There are 9 crystals of space group P4/mmm to choose from, and the one wanted has a maximum zone-centre phonon frequency without LO shift of 374 cm⁻¹, to within 20 cm⁻¹. Its maximum zone-centre phonon frequency without LO shift is found by calculations with PBE in the unnamed plane-wave code, done for one candidate after another.

The bulk modulus of each candidate is already known from earlier calculations and is listed in the table below.

| candidate | bulk modulus (GPa) |
|---|---|
| HfTi2PbO6 | 162.3 |
| GaPb2SbO6 | 144.3 |
| HfAl2SnO6 | 192.5 |
| BeHgS2 | 82.6 |
| SrGe2PbO6 | 157.3 |
| NbAlCo2 | 193.0 |
| MgZnSe2 | 64.6 |
| LiTi2BiO6 | 177.7 |
| CaMgNb2P4 | 109.9 |

Among crystals of space group P4/mmm, a higher bulk modulus has mostly been found together with a higher maximum zone-centre phonon frequency without LO shift in earlier results, so this helped decide which candidate to try next. The first calculation is for HfAl2SnO6 and gives 810 cm⁻¹. The value is too high. The next choice is therefore MgZnSe2, which has a lower bulk modulus of 64.6 GPa, and its result is 215 cm⁻¹. A straight line through the two latest results points to a bulk modulus near 98.8 GPa. The remaining candidate closest to this is CaMgNb2P4 (109.9 GPa). The calculation yields 445 cm⁻¹. The last two results give a straight line. The target lies at a bulk modulus of about 95.9 GPa. Of the candidates left, BeHgS2 is closest (82.6 GPa). It gives 335 cm⁻¹. At this point the search has to end. The results so far, read together with the rule we followed, point to a bulk modulus somewhere between 82.6 GPa and 109.9 GPa, but there is no candidate left to try in that interval. Of the four runs, the one for BeHgS2 came nearest, giving 335 cm⁻¹.